Screening of crystals that contain arsenic by maximum zone-centre phonon frequency without LO shift

Sought: a crystal among 10 crystals that contain arsenic whose maximum zone-centre phonon frequency without LO shift is 333.4 cm⁻¹, within 20.0 cm⁻¹. The maximum zone-centre phonon frequency without LO shift is obtained with PBE in GPAW, for one candidate at a time. Listed below, for each candidate, is the mean nearest-neighbour distance as obtained in earlier calculations.

```
candidate        mean nearest-neighbour distance (Å)
GaInAs2 (P3m1)                                  2.56
AlSb2As3 (P3m1)                                 2.60
InAs (wurtzite)                                 2.67
Ga2BiAs (P-4m2)                                 2.60
GaBSbAs (R3m)                                   2.25
Al2SbAs (R3m)                                   2.54
GaIn2As3 (Imm2)                                 2.56
LiCrAsBr (P3m1)                                 2.62
AlAsO3 (R3m)                                    1.86
HgSnAsN (P3m1)                                  2.29
```

For crystals that contain arsenic, earlier results indicate that the maximum zone-centre phonon frequency without LO shift mostly falls as the mean nearest-neighbour distance rises. Candidates were therefore chosen on this basis.

GaBSbAs is calculated first. A maximum zone-centre phonon frequency without LO shift of 590.6 cm⁻¹ is obtained.

The last value lies above the target. Moving to a larger mean nearest-neighbour distance, Ga2BiAs (2.60 Å) is calculated, and 208.4 cm⁻¹ is obtained.

The straight line through the two latest results indicates a mean nearest-neighbour distance of about 2.49 Å. Among those left, Al2SbAs, at 2.54 Å, is nearest. It yields 347.2 cm⁻¹.

The target 333.4 cm⁻¹ is thereby met, so this crystal was taken as the one looked for.